This section describes a search for the biaxial strain in the (001) plane at which the calculated mean nearest-neighbour distance of Nb6AuPt (Pm-3) equals 2.601 Å within 0.002 Å. All runs used r2SCAN as implemented in VASP. Runs are available at -2.4, -1.6, -0.8 and 0 % and at no other settings.

The first run, at 0 %, gives 2.639 Å.
The value obtained so far is too high. Since stretching a crystal usually moves its atoms apart, the next run was made at −1.6 %, which gives 2.614 Å.
From the last two runs, a linear estimate puts the target at approximately −2.43 %. At −2.4 %, the closest available setting, the value is 2.602 Å.
As this falls within the tolerance, the search stops, having taken three runs in total.